Calculations with HSE06@PBE in GPAW are used to find the biaxial strain in the (11-20) plane that brings the minimum direct gap of ZnCd7S8 (P3m1) to 2.031 eV, within 0.008 eV. The geometries come from an earlier relaxation with PBEsol. Calculations can be done at -0.8, 0, +0.8 and +1.6 % and at no other setting.

The first value, obtained at 0 %, is 2.182 eV. With the value too high and the direction unknown after one run, the next run is at +0.8 %. It yields 2.111 eV. A straight line through the two latest results crosses the target near +1.70 %. The closest available setting is +1.6 %, and it yields 2.035 eV. This agrees with 2.031 eV to within the tolerance, and the search is complete.